Looking for a target ionisation energy among films with (010) faces

We are looking for a crystal among 14 films with (010) faces with an ionisation energy of 5.2 eV, give or take 0.2 eV. Each candidate is calculated in turn with HSE06@PBE in GPAW. The structures used here come from an earlier relaxation with PBE.

Earlier calculations give the band gap for each candidate:

```
candidate        crystal structure              film  band gap (eV)
Li2PdO2(010)                  Immm             5.7 Å          2.907
HfPbS3(010)                   Pnma             3.8 Å          3.420
Al2GaAs2P(010)                  Cm             8.0 Å          1.922
K2NaAlAs2(010)                Ibam            15.1 Å          1.300
Al3Ga2Sb5(010)                  Cm             6.6 Å          0.611
Al2GaIn2P5(010)                 Cm             8.0 Å          2.138
BaF2(010)                     Pnma             8.2 Å          7.757
SnPb2S3(010)                P2_1/m             4.2 Å          2.236
Si2Ge(010)                    Imm2  11.8 Å, H-capped          1.570
Zn4Te2SeS(010)                  Cm            10.4 Å          2.589
Ga2InN3(010)                    Cm             5.0 Å          1.527
GeSnO4(010)                   Cmmm            10.0 Å          2.221
SiGeO4(010)                   Cmmm            12.4 Å          3.888
GeSn2Te2Se(010)             P2_1/m             6.5 Å          0.946
```

Among films with (010) faces, a larger band gap has mostly gone together with a higher ionisation energy in earlier results, which helps guide the choice here.

Our first calculation is for SiGeO4(010). The result is 9.2 eV.

The result is above the target, so we move to a smaller band gap and try Al3Ga2Sb5(010), at 0.611 eV. It gives 5.1 eV.

This crystal meets the target of 5.2 eV within the tolerance, and the search ends.